### Tuning the volume per atom of GeSb2Te4 (R3m) through the biaxial strain in the (0001) plane

The aim of this part of the work was to locate the biaxial strain in the (0001) plane for which the volume per atom of GeSb2Te4 (R3m) equals 31.8 Å³ within a tolerance of 0.1 Å³. The calculations were carried out with r2SCAN+rVV10 in the unnamed code. Since runs are possible only at -2, -1, 0, +1 and +2 %, the answer is restricted to these values.

At 0 %, the initial run gives 31.5 Å³. It is known that stretching a crystal usually gives it more volume. As the current result was too low, this pointed to +1 % as the next setting, and the run there gave 31.9 Å³. This value lies within the tolerance, so the search was complete after two runs. If one interpolates between the runs, the target of exactly 31.8 Å³ is reached near +0.75 %.